The aim is a minimum direct gap of 1.35 eV for BiSbTe2Se (single layer), with a tolerance of 0.01 eV. The required biaxial strain in its plane is located by a series of HSEsol calculations in VASP 6.6.1. The calculations were carried out on structures that had already been relaxed with PBE. The settings considered here are restricted to 0, +1, +2 and +4 %.

The first run, at 0 %, yields 1.39 eV. The first calculation used the setting at one end of the range and gave a value above the target. The search was accordingly restricted to the remaining side, where +2 % yielded 1.32 eV.

From a straight line through the two most recent results, the target is expected at about +1.1 %. The run is made at +1 %, the nearest available setting, and gives 1.36 eV. The target is thus reached within the tolerance, and the search was completed after three runs.